**CsRbSnBr6 (F-43m): setting the band gap by thickness of a film with (110) faces**

Our goal here: a band gap of 1.451 eV for CsRbSnBr6 (F-43m), within 0.010 eV, by choosing the right thickness of a film with (110) faces. All runs are done with PBE+D3(BJ) in SIESTA. Before running these calculations, we relaxed all structures with PBE. Runs can only be done at the following settings: 3.9, 7.9, 11.8 and 15.7 Å.

We start at 3.9 Å and get 1.910 eV. The first run, at the outermost setting, gave a value that is too high. With that, the search can only move in one direction. Next comes 11.8 Å, with a result of 1.454 eV. This value is close enough to the target, and we stop after two runs.